The question was at which biaxial strain in the (100) plane the band gap of SiGe3O8 (P2/m) would reach 4.065 eV, within 0.030 eV, and we answered it with HSE06@PBE calculations in GPAW 26.7.0. The structures we used had already been relaxed with r2SCAN, a different method from the one used here. Only the settings -1, 0, +1 and +2 % are admissible for the calculations.

To begin with we ran at 0 %, and the result was 4.243 eV. The value was above the target, but a single point did not show the direction, so we tried +2 % next and got 3.872 eV.

Joining the last two results with a straight line pointed to about +1.0 % for the target. The run at +1 %, the nearest available setting, gave 4.054 eV. This result was close enough to the target of 4.065 eV, and the search ended after three runs.